Which of 14 crystals of space group I-4 has a maximum zone-centre phonon frequency without LO shift of 415.49 cm⁻¹ within 30.00 cm⁻¹? Candidates are calculated one after the other with r2SCAN in the unnamed plane-wave code. Values of mean nearest-neighbour distance for each candidate, from earlier calculations, are listed below.

| candidate | mean nearest-neighbour distance (Å) |
|---|---|
| AlAgSiS4 | 2.21 |
| MgCdSn2P4 | 2.53 |
| LiPbBO4 | 1.63 |
| NaCdAgSiS4 | 2.31 |
| BeCd4Se5 | 2.45 |
| InAgGeSe4 | 2.45 |
| Al4GaP5 | 2.37 |
| BeSO4 | 1.50 |
| ZnCu2SiS4 | 2.21 |
| ZnCu2PbS4 | 2.33 |
| TlCu2BSe4 | 2.25 |
| NaGa2AgTe4 | 2.70 |
| ZnCuAgSnS4 | 2.36 |
| BeAg2SnS4 | 2.27 |

Earlier results show that maximum zone-centre phonon frequencies without LO shift of crystals of space group I-4 mostly fall as their mean nearest-neighbour distances rise. The choice of candidates follows this.

First run: NaGa2AgTe4, with a maximum zone-centre phonon frequency without LO shift of 205.66 cm⁻¹.

Since the value is below the target, BeCd4Se5 is chosen next for its smaller mean nearest-neighbour distance of 2.45 Å. It yields 434.51 cm⁻¹.

This is the required crystal. The search is complete after two runs.